Among 12 crystals that contain gallium, one with a band gap of 1.5 eV is sought, within 0.2 eV. The band gap comes from r2SCAN runs in the unnamed plane-wave code, one candidate after the other. The mean atomic mass of each candidate is already known:

```
candidate    structure  mean atomic mass (u)
ScGa2InS6         Imm2                 49.16
Sc3Al3Ga2Pt      P-62m                 61.15
Al2GaIn3N6        P31m                 46.02
Ga2CoO4         spinel                 37.48
GaIn5BiP5         Pmm2                 83.97
Ba2AlGa3O8          P3                 45.63
Ga5Sb4N         P4/mmm                 84.97
Al2GaAs2P         P3m1                 50.75
Al3Ga2InSb6       P3m1                 88.81
Sc2GaInO6           R3                 37.04
ScGa2N3           P3m1                 37.74
Ga3In5Sb8        I-4m2                109.83
```

For crystals that contain gallium, earlier results link a higher mean atomic mass to a smaller band gap in most cases, which helps pick the next candidate.

Starting with Sc2GaInO6 gives 4.0 eV. Since the value is too high, GaIn5BiP5 is tried next for its higher mean atomic mass of 83.97 u. It gives 0.0 eV. By a straight line through the two latest results, the target lies near a mean atomic mass of 66.37 u. Sc3Al3Ga2Pt, at 61.15 u, is nearest and gives 0.0 eV. That is too low, so the next candidate has a lower mean atomic mass: Ga2CoO4, at 37.48 u. It gives 1.5 eV. A match. Search finished after four runs.